Calculations with PBE, run in GPAW, are used to find the biaxial strain in the (0001) plane that gives Rh2Ir (CdI2 type) a mean nearest-neighbour distance of 2.666 Å within 0.004 Å. Runs can be carried out at the following settings only: -2.4, -1.6, -0.8 and 0 %.

The search begins at -2.4 %, with a result of 2.654 Å.

As stretching a crystal usually moves its atoms apart, and the present result is too low, the setting -1.6 % lies on the appropriate side. Its run gives 2.675 Å.

No setting meets the tolerance. The target of 2.666 Å lies between the results for -2.4 % and -1.6 %, which are neighbouring settings, but neither result is close enough. The closer of the two is -1.6 %, with 2.675 Å. A straight line between the two results reaches the target at about -1.94 %.